### Finding the biaxial strain in the (010) plane that gives In3Pd5 (Pbam) a chosen in-plane stress

This search looks for the biaxial strain in the (010) plane that gives In3Pd5 (Pbam) an in-plane stress of -1.07 GPa, to within 0.20 GPa. Each run is a PET-OMat-S calculation in UPET 0.3.1. Runs can be made at -1, -0.5, +0.5 and +1 % only.

The first run, at +0.5 %, gives 0.91 GPa. So far the value was too high. The search moved to -0.5 % because more stretching needs more tensile stress. This run gave -0.93 GPa. The result lies within the tolerance. No further runs were needed.